Question: at which share of Ga replaced by Al does the band gap of GaCdAsS (R3m) reach 0.703 eV, within 0.030 eV? Calculations with PBEsol in the unnamed code answer it. We can run at 0, 25, 50, 75 and 100 % only.

A first run at 100 % yields 1.188 eV.

Because the first run already sits at the end of the available range and its result is too high, the search continues on the one remaining side with 50 %, which yields 0.858 eV.

A straight line through the two latest runs hits the target at about 27 %. At 25 %, the nearest available setting, the result is 0.694 eV.

The target, 0.703 eV, is reached within tolerance, so the search ends here after three runs.

The runs described above are listed below in the order they were made.

| share replaced (%) | band gap (eV) |
|---|---|
| 100 | 1.188 |
| 50 | 0.858 |
| 25 | 0.694 |